## A crystal among crystals of two elements with the target degree of spin polarisation near the Fermi level

To find which of 12 crystals of two elements has a degree of spin polarisation near the Fermi level within 3.00 % of 60.38 %, I calculated the candidates in turn with RPBE, using VASP 6.6.1.

I already had the mean atomic mass for all of them:

| candidate | structure | mean atomic mass (u) |
|---|---|---|
| CoRh | P4/mmm | 80.92 |
| MnFe3 | P4/mmm | 55.62 |
| AlCo | P4/nmm | 42.96 |
| VO2 | rutile | 27.65 |
| FeSi | rock salt | 41.97 |
| FeSi | P6_3/mmc | 41.97 |
| VO2 | P4_2/mnm | 27.65 |
| CoSi | CsCl type | 43.51 |
| CrN | rock salt | 33.00 |
| CoSi | Pnma | 43.51 |
| ScNi5 | P6/mmm | 56.40 |
| AlCo | R-3m | 42.96 |

The choice was guided by earlier results on crystals of two elements: those with a higher mean atomic mass mostly have a lower degree of spin polarisation near the Fermi level.

1. The first crystal I calculated was MnFe3, which gave 49.90 %.
2. Too low. Next I took CoSi (Pnma), whose mean atomic mass is lower (43.51 u), and got 16.35 %.
3. With CoSi (Pnma) I ended up further from the target, which the rule of thumb didn't predict. Other factors besides mean atomic mass must matter. I kept going. As the last result was too low, the search moved to a lower mean atomic mass and took VO2 (rutile) (27.65 u), giving 99.47 %.
4. Following a straight line through the last two results, the target lies at a mean atomic mass of about 35.11 u. The nearest crystal left is CrN (33.00 u), and its result was 75.74 %.
5. That was too high. I tried FeSi (rock salt) next, with a mean atomic mass of 41.97 u, which is higher, and found 58.33 %.

So this is the crystal I was looking for, and I stopped after five runs.